This study addressed the share of S replaced by Se required for a lattice parameter a of 3.7055 Å in ZrS2 (CdI2 type), within 0.0060 Å. The lattice parameter a was calculated with rVV10 using VASP 6.6.1. Only the settings 0, 16.7, 50, 83.3 and 100 % were available for the calculations.

The first run, at 16.7 %, gave 3.7227 Å. The result exceeded the target. Since one run could not indicate the direction, a further run followed at 83.3 %, which gave 3.8051 Å. A linear estimate from the last two runs placed the target near 3 %. The run at 0 %, the closest available setting, yielded 3.7029 Å. The target of 3.7055 Å was thus met within the tolerance, and no further runs were made.